Tuning the maximum zone-centre phonon frequency without LO shift of CrSi2 (P6_222) by strain along [0001] under uniaxial stress

To determine the strain along [0001] under uniaxial stress that gives CrSi2 (P6_222) a maximum zone-centre phonon frequency without LO shift of 465 cm⁻¹ (within 1 cm⁻¹), I performed calculations with PBEsol in VASP 6.6.1. Calculations are available only at the following settings: 0, +1, +2 and +3 %.

The first run, at +1 %, gives 476 cm⁻¹. The result exceeds the target. To learn which way to proceed, I ran a second calculation at +2 %, with the result 470 cm⁻¹. From the last two runs, a linear estimate puts the target at roughly +2.8 %. At +3 %, the nearest available setting, the result is 465 cm⁻¹. This lies within the tolerance of the target, so I end the search here, after three runs.